# Selecting one of the crystals of space group R3 by its effective hole mass

The question is which of 9 crystals of space group R3 reaches an effective hole mass of 2.1 mₑ to within 0.1 mₑ. Candidates are calculated one after another with PBE+D3(BJ) in VASP.

The table below lists the band gap of each candidate, taken from earlier calculations.

```
candidate  band gap (eV)
PbSb2O6              1.0
Sc2Br3Cl3            3.0
AlGa2InS6            1.0
Sc2I3Br3             2.0
SnPbCl6              2.6
SnPbI6               0.6
BiSbBr6              2.4
MgTeO                0.4
ScGaCl6              3.3
```

For crystals of space group R3, previous results show that the effective hole mass is mostly larger where the band gap is larger. The next candidate is chosen with this in mind.

The search starts with Sc2I3Br3, which gives 0.7 mₑ. Below target. Next: Sc2Br3Cl3, larger band gap (3.0 eV). Result: 1.1 mₑ. Too low. Moving to a larger band gap, the search takes ScGaCl6, whose band gap is 3.3 eV, and obtains 2.4 mₑ. After three runs, the search was stopped. The selection rule, applied to the data collected, places the required band gap between 3.0 eV and 3.3 eV. No untried candidate lies within these bounds. Nearest result: ScGaCl6, with 2.4 mₑ.